My goal was a maximum zone-centre phonon frequency without LO shift of 736.9 cm⁻¹ for TiSiC2 (P3m1), within 2.0 cm⁻¹, by adjusting the biaxial strain in the (0001) plane. I did the calculations in UPET at the PET-OMat-S level. Any run I do has to be at one of -2, -1, 0, +1 and +2 %, as no other settings are possible.

At +1 %, the first result was 723.5 cm⁻¹.
That is too low, and from one run I couldn't tell which way to go, so I tried +2 % next. It gave 716.7 cm⁻¹.
From a linear estimate based on the last two results, the target should lie near -1.0 %. I ran the closest available setting, -1 %, and got 737.1 cm⁻¹.
This is close enough to 736.9 cm⁻¹, and the search ended with that run.